Screening point defects in crystals that contain molybdenum for a specified change in volume per atom

Of 11 point defects in crystals that contain molybdenum, which reaches a change in volume per atom of -0.574 %, within 0.060 %? Calculations with PBE+D3(BJ) in GPAW 26.7.0 answer this, one candidate at a time.

The table gives the distance to the site's neighbours of every candidate from earlier calculations.

```
candidate  crystal structure                      defect  mean distance to neighbours (Å)
MoSnS4                 P-6m2  In-doped, cell of 24 atoms                            2.571
Mo2TeSe3              Pmn2_1   V-doped, cell of 24 atoms                            2.569
WMoTeSe3                P3m1   V-doped, cell of 24 atoms                            2.496
ReW2MoS8                Pmm2  Nb-doped, cell of 24 atoms                            2.437
NbMoSeS3                P3m1                    16.7% Cl                            2.552
WMoSeS3                 P3m1                      3.7% P                            2.436
W2Mo2SeS7               P3m1                     16.7% V                            2.403
WMo3Se2S6               P3m1  Bi-doped, cell of 36 atoms                            2.895
WMoTeS3                 P3m1   P-doped, cell of 36 atoms                            2.429
Nb2WMoS8                P3m1                    12.5% Ta                            2.447
ZrMoS4                 P-6m2                      25% As                            2.873
```

For point defects in crystals that contain molybdenum, earlier results link a larger distance to the site's neighbours to a larger change in volume per atom in most cases. The choice follows this rule. Nb-doped ReW2MoS8 is calculated first and gives 0.759 %. This is too high, so the next candidate has a smaller distance to the site's neighbours: W2Mo2SeS7 with 16.7% V, with 2.403 Å. It gives -0.597 %. This is within the tolerance, and the search stops at this crystal after two runs.